A search for a set elastic constant C12 across crystals that contain magnesium

We search 14 crystals that contain magnesium for an elastic constant C12 of 110.7 GPa within 5.0 GPa, running SevenNet-0+D3(BJ) in SevenNet 0.13.0 on one candidate after another. For each candidate, the mean nearest-neighbour distance is known from earlier calculations and appears in the following table.

```
candidate    structure  mean nearest-neighbour distance (Å)
Rb2BaMgP2O8      P-3m1                                1.860
MgI2         CdI2 type                                2.915
MgHgTe2           P3m1                                2.790
Mg2HfSiO6           R3                                1.887
Mg2ZrSiO6           R3                                1.886
Mg2Zn2CdO5         R3m                                1.999
MgZnCd2S4         P3m1                                2.424
Mg2PBr             R3m                                2.463
Mg2Cd2TeSe3       P3m1                                2.612
MgGeBr6             R3                                2.522
Mg2Zn3Cd2S7        R3m                                2.382
Mg2Zn5Te6S         R3m                                2.605
MgZnIn4O8        F-43m                                2.082
MgPbO2            P4mm                                2.100
```

The choice draws on earlier results for crystals that contain magnesium: where the mean nearest-neighbour distance is larger, the elastic constant C12 is mostly lower.

1. The search begins with Mg2ZrSiO6. Its elastic constant C12 comes out at 138.9 GPa.
2. Above target. Next comes MgZnIn4O8, with a larger mean nearest-neighbour distance (2.082 Å), and the result is 113.7 GPa.

MgZnIn4O8 lands at 113.7 GPa, within tolerance, and ends the search after two runs.